# A target effective electron mass among crystals that contain germanium

Let's search 10 crystals that contain germanium for one whose effective electron mass comes to 0.084 mₑ, within 0.010 mₑ, calculating one candidate at a time with LAK in VASP. One thing to keep in mind is that the structures were relaxed beforehand with a different method, PBEsol. Earlier calculations have the minimum direct gap for all the candidates, listed below.

| candidate | structure | minimum direct gap (eV) |
|---|---|---|
| HfGeO4 | Cmmm | 2.461 |
| Zr3GeO8 | P-4m2 | 1.752 |
| Ge3SnO8 | Immm | 2.235 |
| Si7Ge2Sn | R3m | 1.000 |
| Cs2Ge2I3Br3 | Cm | 0.523 |
| Rb2Ge2I3Br3 | Cm | 0.457 |
| SiGePb2O8 | P-4m2 | 1.186 |
| SiGe | R-3m | 1.162 |
| Si3GeO8 | C2 | 5.399 |
| K2Ge2I3Br3 | Cm | 0.586 |

Because earlier results for crystals that contain germanium show a larger minimum direct gap mostly paired with a larger effective electron mass, the minimum direct gap guides which candidate to try. Starting with SiGePb2O8, we get an effective electron mass of 0.266 mₑ. The result exceeds the target, and the search turns to a smaller minimum direct gap. The choice is Rb2Ge2I3Br3, at 0.457 eV, which yields 0.080 mₑ. So the search is over, since this crystal is the one being looked for.